**Picking a crystal by band gap from crystals of space group C2/m**

Question: which of the 13 crystals of space group C2/m has a band gap of 2.260 eV, within 0.100 eV? I calculate the band gap with PBE+D3(BJ) in GPAW, one candidate at a time. Structure relaxation was done earlier, with PBE. Known mean atomic mass of each candidate:

\begin{tabular}{lr}
\hline
candidate & mean atomic mass (u) \\
\hline
Ga6SbPTe4 & 90.1 \\
AlInO3 & 38.0 \\
Ga6SbPSe4 & 73.9 \\
AlGaO3 & 28.9 \\
MgGeO2 & 32.2 \\
Ga6SbPS4 & 58.3 \\
Al3Ag & 47.2 \\
Se & 79.0 \\
Mg5ZnO6 & 23.6 \\
Si3GeO8 & 23.7 \\
Sb4Te3Se3 & 110.7 \\
Te & 127.6 \\
Li2AgBr3 & 60.2 \\
\hline
\end{tabular}

In earlier results for crystals of space group C2/m, mean atomic masses and band gaps mostly move in opposite directions, a higher mean atomic mass with a smaller band gap. That guides which candidate I try. I start with AlGaO3: 2.987 eV. Since the value is too high, I pick Al3Ag, whose mean atomic mass is higher at 47.2 u. Result: 0.000 eV. The linear estimate from the last two results is a mean atomic mass of roughly 33.4 u. The closest remaining candidate is MgGeO2, at 32.2 u. Result: 2.235 eV. It matches 2.260 eV within the tolerance, so this is the crystal I wanted.